In this example, the question is which of 9 films that contain tantalum has a density of states near the Fermi level of 0.37 states/eV per atom, within 0.02 states/eV per atom. We calculate the density of states near the Fermi level for one candidate at a time, using PBEsol in SIESTA.

Before we start, let's look at the mean nearest-neighbour distance of each candidate, as found in earlier calculations.

```
candidate        crystal structure                     film  mean nearest-neighbour distance (Å)
TaNbCN(010)                   Pmm2                   11.0 Å                                 2.14
Ti2Ta(11-20)                     –   9 Å, Ta at the surface                                 2.71
Ta2Al3Ga3(100)                   –   8 Å, Ga at the surface                                 2.69
TaAlNiRu(110)                 P4mm                    8.4 Å                                 2.52
TaW(110)                         –   9 Å, Ta at the surface                                 2.73
TiTaNi2Si4(001)                  –  10 Å, Ta at the surface                                 2.35
Ta2Al3Cu3(100)                   –   8 Å, Cu at the surface                                 2.59
TaP(11-20)                 WC type                   10.0 Å                                 2.48
TaHgS2(11-20)                 R-3m                    6.6 Å                                 2.46
```

Since earlier results for films that contain tantalum show that a larger mean nearest-neighbour distance mostly comes with a higher density of states near the Fermi level, the mean nearest-neighbour distance gives us a hint about where to look. The first candidate is TaAlNiRu(110), and its density of states near the Fermi level comes out as 0.71 states/eV per atom. The value lies above the target. A crystal with a smaller mean nearest-neighbour distance is therefore next: TaHgS2(11-20), whose mean nearest-neighbour distance is 2.46 Å. It gives 0.40 states/eV per atom. That is too high, so next is a crystal with a smaller mean nearest-neighbour distance: TiTaNi2Si4(001), at 2.35 Å. It gives 0.64 states/eV per atom. This time the rule of thumb did not hold: TiTaNi2Si4(001) took us further from the target. Clearly the mean nearest-neighbour distance is not the only factor, so we go on. Because the result is too high, we choose TaNbCN(010), whose mean nearest-neighbour distance of 2.14 Å is smaller. Its result is 0.38 states/eV per atom. Here we have found the crystal we wanted, after four runs.